Finding the biaxial strain in the (001) plane that gives Ti2Cd (I4/mmm) a chosen Drude plasma energy

The question here is at which biaxial strain in the (001) plane the Drude plasma energy of Ti2Cd (I4/mmm) reaches 3.27 eV, to within 0.02 eV. We answer it with PBEsol calculations in the unnamed plane-wave code. Runs were not possible at arbitrary settings. We could use -0.8, 0, +0.8 and +1.6 % and no others.

Our first calculation is at 0 %. The result is 3.38 eV. The value is too high so far. Since one result says nothing about the direction, we try a second setting, -0.8 %, and obtain 3.51 eV.

Assuming the result changes linearly through the last two runs, the target lies at about +0.68 %. Using the nearest possible setting, +0.8 %, we obtain 3.27 eV. This meets the target within the tolerance, and the search stops here. All together, three runs were made.

All runs mentioned so far appear below, listed in the order they were made.

```
strain (%)  Drude plasma energy (eV)
0                               3.38
-0.8                            3.51
0.8                             3.27
```